**Finding the biaxial strain in the (001) plane at which Zn3SiO5 (P4/nmm) reaches a target strain normal to the plane**

The task is set for Zn3SiO5 (P4/nmm). At which biaxial strain in the (001) plane does its strain normal to the plane come to 0.7 %, within 0.1 %? Calculations with PET-OMAD-S in UPET 0.3.1 are used to answer this. Runs are possible only at -1, -0.5, +0.5 and +1 %.

At +1 %, a first value of −1.1 % is obtained.

+0.5 % is chosen next. The reason is that the current value is too low and a crystal that is stretched in a plane usually gets thinner across it. The run at +0.5 % gives −0.5 %.

A straight line through the last two runs reaches the target at about −0.50 %. The nearest available setting is −0.5 %. It gives 0.5 %.

The last step went the right way, but not far enough. So −1 % is tried, further on. It gives 1.0 %.

Between −1 % and −0.5 %, no further settings are available. The target of 0.7 % falls between their results, but neither is within the tolerance. The closer value, 0.5 %, is given by −0.5 %. By a straight line between the two results, the target would be reached at about −0.70 %.